We search 12 films with (11-20) faces for an ionisation energy of 5.469 eV, within 0.050 eV, calculating one candidate after another with r2SCAN as implemented in GPAW. The structures used here come from a prior relaxation with PBEsol. From earlier calculations, we have the following values of band gap for the candidates.

| candidate | crystal structure | film | band gap (eV) |
|---|---|---|---|
| SiC2(11-20) | P-3m1 | 4.4 Å | 0.30 |
| CdSnTeSe(11-20) | R3m | 4.3 Å | 1.75 |
| AlGaSbP(11-20) | P3m1 | 4.1 Å | 1.84 |
| Na3YCl6(11-20) | R-3 | 3.5 Å | 5.36 |
| Ga3SbAs2(11-20) | P3m1 | 8.2 Å | 1.09 |
| AlTlAsP(11-20) | P3m1 | 10.3 Å | 0.86 |
| Al2GaAsP2(11-20) | P3m1 | 7.8 Å | 1.53 |
| SiGeSn2(11-20) | R3m | 8.6 Å, H-capped | 1.31 |
| LiScS2(11-20) | P-6m2 | 4.3 Å | 2.42 |
| Y2H2C(11-20) | P-3m1 | 3.6 Å | 1.10 |
| Cd2TeS(11-20) | P3m1 | 4.3 Å | 2.71 |
| SiGe(11-20) | wurtzite | 3.9 Å, H-capped | 3.29 |

Looking at earlier results for films with (11-20) faces, a larger band gap usually comes with a higher ionisation energy. The search makes use of this.

Starting with Ga3SbAs2(11-20), the calculation gives 5.037 eV. The value falls short, so we move to CdSnTeSe(11-20), with a larger band gap of 1.75 eV, and obtain 5.259 eV. The last two results, joined by a straight line, suggest a band gap of about 2.37 eV. The closest remaining match is LiScS2(11-20), with 2.42 eV, giving 5.775 eV. A straight line through the last two results puts the target at a band gap of about 2.02 eV. Of the remaining candidates, AlGaSbP(11-20) (1.84 eV) comes closest, and it gives 5.685 eV. Taken together, the results and the rule behind the search suggest that the wanted crystal has a band gap somewhere between 1.75 eV and 1.84 eV. Among the candidates not yet tried, there is none in that range, and so the search closes without a match. Of everything computed, CdSnTeSe(11-20)'s 5.259 eV came nearest.